# Strain along [001] under uniaxial stress as a means of fixing the volume per atom of Ba2TiSnO6 (Amm2)

Target: a volume per atom of 13.856 Å³ ± 0.020 Å³ for Ba2TiSnO6 (Amm2). Parameter varied: strain along [001] under uniaxial stress. Method: PBE, VASP. The protocol allows calculations at -2, -1, 0, +1 and +2 % and at no intermediate or further settings.

The first run is made at 0 % and gives 14.051 Å³.
The current result is too high. It is known that stretching a crystal usually gives it more volume, so the search moves to -1 %, where the value is 13.960 Å³.
The last two runs, joined by a straight line, place the target at about -2.1 %. At -2 %, the nearest setting available, the result is 13.870 Å³.
This meets the target of 13.856 Å³ within the tolerance, and the search stops here.

The following table lists the runs in full, in the order in which they were done.

\begin{tabular}{lr}
\hline
strain (\%) & volume per atom (Å³) \\
\hline
0 & 14.051 \\
-1 & 13.960 \\
-2 & 13.870 \\
\hline
\end{tabular}